Using PBE in VASP, we searched for the biaxial strain in the (0001) plane at which the volume per atom of Ti3Co3SiGe2 (P-62m) came to 13.359 Å³, within 0.010 Å³. Runs were possible only at the settings -1, -0.5, 0, +0.5 and +1 %, so the calculations were limited to these values.

I started at 0 %, which gave 13.478 Å³. At this point the value was too high. From physics, stretching a crystal usually gives it more volume. Following this, -0.5 % was run next and gave 13.421 Å³. A linear estimate from the last two runs put the target at about -1.04 %. The closest setting available was -1 %, and the run there gave 13.358 Å³. This met the target of 13.359 Å³ within the tolerance, so the search was complete.

The runs were recorded in the table below in the same order as they were made.

```json
[
  {"strain (%)": 0, "volume per atom (Å³)": 13.478},
  {"strain (%)": -0.5, "volume per atom (Å³)": 13.421},
  {"strain (%)": -1, "volume per atom (Å³)": 13.358}
]
```